At which biaxial strain in the (0001) plane does the minimum direct gap of Li2TaNbO6 (R3) reach 3.53 eV, within 0.01 eV? We answered this with calculations using PBEsol in GPAW 26.7.0. The geometries used here come from earlier relaxations with PBE. Calculations are available only at -2, -1, 0, +1 and +2 %, so the answer is limited to these settings.

The search began at +1 %, where the value is 3.47 eV.
The value is below the target, but a single run gives no direction, so we tried +2 % next and obtained 3.44 eV.
The last two runs, joined by a straight line, suggest roughly -1.0 %, and the nearest setting we could use, -1 %, yields 3.51 eV.
A linear estimate from the last two runs points to about -1.9 %. We used -2 %, as near to this as possible, and found 3.53 eV.
With this the target of 3.53 eV is met within the tolerance, and the search is complete.

For reference, the runs just described are summarised below in the order in which they were performed.

```
strain (%),minimum direct gap (eV)
1,3.47
2,3.44
-1,3.51
-2,3.53
```